Calculations with LDA in SIESTA 5.4.2 are made, one candidate after another, to find which of 14 crystals of space group R3m that contain sulfur reaches a formation energy of −0.26 eV/atom within 0.02 eV/atom. Listed below is the volume per atom of each candidate, as found in earlier calculations.

```json
[
  {"candidate": "InCdPS", "volume per atom (Å³)": 24.6},
  {"candidate": "SbAsTe2S", "volume per atom (Å³)": 26.0},
  {"candidate": "InCdAsS", "volume per atom (Å³)": 26.0},
  {"candidate": "CdSnTeS", "volume per atom (Å³)": 24.8},
  {"candidate": "Bi3SbTe3S3", "volume per atom (Å³)": 28.2},
  {"candidate": "InSbTe2S", "volume per atom (Å³)": 27.3},
  {"candidate": "BiSb3Te5S", "volume per atom (Å³)": 30.2},
  {"candidate": "InCdSbS", "volume per atom (Å³)": 29.1},
  {"candidate": "PbBi2Te2S2", "volume per atom (Å³)": 28.2},
  {"candidate": "ZnIn2S4", "volume per atom (Å³)": 22.1},
  {"candidate": "Hg5Se2S3", "volume per atom (Å³)": 26.2},
  {"candidate": "Ge4SnTe4S", "volume per atom (Å³)": 25.8},
  {"candidate": "Ga2SeS", "volume per atom (Å³)": 21.9},
  {"candidate": "MgZn2S3", "volume per atom (Å³)": 20.1}
]
```

The choice follows a trend seen in earlier results for crystals of space group R3m that contain sulfur, in which a larger volume per atom mostly goes with a higher formation energy.

The first calculation concerns PbBi2Te2S2, and the result is −0.16 eV/atom. Since the value is too high, InSbTe2S is calculated next, its volume per atom (27.3 Å³) being smaller. The result is −0.25 eV/atom. Since this result is within the tolerance, the crystal in question is the one looked for.